Finding the right biaxial strain in the (001) plane for a target volume per atom of TiVCo2 (Pmm2)

We want to find the biaxial strain in the (001) plane at which TiVCo2 (Pmm2) has a volume per atom of 11.824 Å³, to within 0.020 Å³. The calculations use PET-OMAD-S in UPET. Keep in mind that the runs are limited to -1.2, 0, +1.2 and +2.4 %.

The first run, at 0 %, gives 11.965 Å³. So far the result is too high. We know that stretching a crystal usually gives it more volume. That points us to -1.2 %, and this run gives 11.810 Å³. That is within the tolerance, so the search ends here after two runs.